The question here is at which biaxial strain in the (001) plane the volume per atom of MgHg3Ge2Se8 (C2) reaches 28.669 Å³, within 0.050 Å³, and we answer it with PBE calculations in GPAW. The calculations can only be carried out at -0.8, 0, +0.8 and +1.6 %, so the answer has to come from among these settings.

A first run at 0 % comes out at 27.923 Å³. Our current value is too low. Physics points the way here: stretching a crystal usually gives it more volume. Following that, we moved to +1.6 % and obtained 28.641 Å³. This meets the tolerance, and the search is finished.